Calculations with FLEUR at the LDA level are employed to determine the biaxial strain in its plane at which the band gap of ZnCl2 (single layer) equals 4.40 eV within 0.01 eV. The geometries entering these calculations stem from an earlier relaxation with PBEsol. Because runs can be performed only at -0.75, 0, +0.75 and +1.5 %, the discussion that follows is confined to these settings.

The first run, at 0 %, gives 4.49 eV.

Being too high, the value calls for a second run to find the direction, and at −0.75 % this yields 4.50 eV.

The last step went the wrong way, so the next run is made on the other side, at +1.5 %, giving 4.40 eV.

Since this meets the target of 4.40 eV within the tolerance, the search ended here, having required three runs in all.